At which biaxial strain in the (100) plane does the band gap of SnO2 (rutile) reach 2.76 eV, within 0.01 eV? Calculations with TASK in GPAW answer this. Before these calculations, the structures had been relaxed with another method, HSE06. Calculations are available only at the following settings: -2.25, -1.5, -0.75 and 0 %.

The search begins at −0.75 %, where the result is 2.85 eV.

The result is too high, but one run says nothing about the direction. A second run at −2.25 % gives 3.05 eV.

Taking the last two runs and joining them with a straight line, we expect the target at roughly −0.07 %. The closest available setting, 0 %, gives 2.76 eV.

This is within the tolerance of the target, so the search ends here.